This example shows how to search for the share of Pb replaced by Cd that brings the volume per atom of PbTe (rock salt) to 29.599 Å³, within 0.300 Å³. Each run is a PBEsol calculation in VASP 6.6.1. We are limited to a fixed set of settings here, namely 0, 25, 50, 75 and 100 %, so no other values can be chosen.

Our first calculation is at 25 %. The result is 31.851 Å³. This is above the target. To see which way to move, we need a second run, so we try 50 % and get 30.248 Å³. The last step went the right way but not far enough, so we go further, to 75 %. This gives 28.572 Å³. The search stops here without a setting that works. For 50 % and 75 %, which sit side by side among the available settings, the results lie either side of 29.599 Å³ but both fall outside the tolerance. The better of the two is 50 %, at 30.248 Å³. A straight line between them crosses the target at about 60 %.